### Picking one of the crystals of space group P4mm that contain oxygen by its net spin moment per atom

We have 10 crystals of space group P4mm that contain oxygen. We want one with a net spin moment per atom of 0.293 μB, give or take 0.030 μB. Each candidate is calculated separately with PBEsol in VASP.

Here is a table of the mean nearest-neighbour distance for all candidates. The values come from earlier calculations.

| candidate | mean nearest-neighbour distance (Å) |
|---|---|
| CrIrBi2O6 | 2.0522 |
| CrCoBi2O6 | 1.9831 |
| NdCu2BiSe2O2 | 2.3857 |
| WMoP2O10 | 1.6408 |
| EuHfCl2O2 | 2.4098 |
| MnBiO3 | 2.0190 |
| BaYMnCuO5 | 2.0544 |
| EuSnCl2O2 | 2.4626 |
| EuZrCl2O2 | 2.4255 |
| ScCoO3 | 1.8982 |

Here is a useful pattern from earlier results. Among crystals of space group P4mm that contain oxygen, the net spin moment per atom is mostly larger when the mean nearest-neighbour distance is larger. This guides the search.

Let us begin with EuHfCl2O2. Its net spin moment per atom is 1.149 μB.

This result is too high. So we pick a crystal with a smaller mean nearest-neighbour distance. We choose CrCoBi2O6, whose mean nearest-neighbour distance is 1.9831 Å. It gives 0.296 μB.

This crystal is the one we wanted. The search ends after two runs.